The task is to find, among 8 films that contain nitrogen, one with an ionisation energy of 4.437 eV, give or take 0.090 eV. Each candidate is calculated in turn with RPBE in VASP. A separate method, PBE, was used to relax the structures first. The band gap of every candidate is known from previous calculations. Here they are.

| candidate | crystal structure | film | band gap (eV) |
|---|---|---|---|
| ScInN2(11-20) | – | 7 Å, Sc at the surface | 1.347 |
| InN(110) | zinc blende | 3.6 Å | 1.169 |
| BeSiN2(110) | I-42d | 10.1 Å | 2.435 |
| Sc4AlInN6(010) | Cmmm | 20.2 Å | 0.463 |
| AlGa2N3(11-20) | P3m1 | 9.5 Å | 1.786 |
| ScN(110) | rock salt | 9.6 Å | 0.526 |
| Si3N4(0001) | P6_3/m | 5.9 Å | 2.268 |
| YScIn2N4(11-20) | – | 7 Å, Y at the surface | 1.187 |

Earlier results for films that contain nitrogen show a pattern. Those with a larger band gap mostly have a higher ionisation energy. That helps steer the search.

1. The search opens with BeSiN2(110). Its ionisation energy is 5.978 eV.
2. That is too high, so the next candidate should have a smaller band gap. The choice is ScInN2(11-20), whose band gap is 1.347 eV. It gives 4.444 eV.

ScInN2(11-20) meets the target with 4.444 eV. That took two runs.